# Searching crystals of space group Cm for a given minimum optical phonon frequency

Problem: from 13 crystals of space group Cm, find a crystal with a minimum optical phonon frequency of 72 cm⁻¹ (tolerance 3 cm⁻¹). The minimum optical phonon frequency is computed with MACE-MPA-0 in MACE for one candidate at a time.

Values of bulk modulus, known from earlier calculations, are as follows for each candidate.

```
candidate     bulk modulus (GPa)
Ti3NbO8                    149.8
TaVH                       186.1
Si2Ge3Pb                    54.3
Ba2Sr2Si5Sn3                44.8
Al6Sb5As                    54.8
Co5Ru3Si8                  180.6
TaCrWAsP2                  184.3
Al3GaIn2N6                 160.7
AlGa3SbAs3                  58.9
Mg3CdO4                    108.4
ZrSi5SnC5                  144.0
Al2InAs3                    68.4
TaW2N3                     404.7
```

The choice is guided by a trend seen in earlier results for crystals of space group Cm: where the bulk modulus is higher, the minimum optical phonon frequency is mostly higher.

The first candidate is Mg3CdO4. Its minimum optical phonon frequency comes out as 64 cm⁻¹.

The value is too low. Moving to a higher bulk modulus, we calculate Ti3NbO8, whose bulk modulus is 149.8 GPa, and obtain 70 cm⁻¹.

Its result lies within the tolerance, so this is the crystal that was looked for.